This example shows how to search for the biaxial strain in the (0001) plane that brings the minimum direct gap of AlGaO3 (R32) to 3.94 eV, within 0.04 eV. Each run is a PBEsol calculation in VASP 6.6.1. We are limited to a fixed set of settings here, namely -2, -1, 0, +1 and +2 %, so no other values can be chosen.

A first run at +2 % returns 3.67 eV.

Our first run sat at one end of the range of settings, and the value it gave was too low. The only way forward is towards the other end, so we try +1 % next and obtain 3.94 eV.

We have found it: +1 % gives 3.94 eV, close enough to 3.94 eV.